Among 10 crystals of space group Pc, we search for one whose density equals 8.619 g/cm³ to within 0.200 g/cm³. Each candidate is calculated in turn with LDA in SIESTA. The known mean atomic mass of each candidate is shown below.

| candidate | mean atomic mass (u) |
|---|---|
| Mg2SiGeN4 | 26 |
| ScTaO4 | 48 |
| TaNbP2 | 84 |
| HfWO4 | 71 |
| GaInAsN | 68 |
| ZnCd2HgS4 | 77 |
| ScNbO4 | 34 |
| Mg2GeSnN4 | 37 |
| ZrHfO4 | 56 |
| HfTiSe4 | 90 |

Earlier results for crystals of space group Pc show that those with a higher mean atomic mass mostly have a higher density. This trend guides the choice among the candidates.

1. For ScTaO4, the first candidate, the calculated density is 7.716 g/cm³.
2. Since the value is too low, we move to a crystal with a higher mean atomic mass, namely ZrHfO4 at 56 u. Its result is 8.509 g/cm³.

The search thus ends with this crystal, which matches the target of 8.619 g/cm³ within the tolerance. In total it took two runs.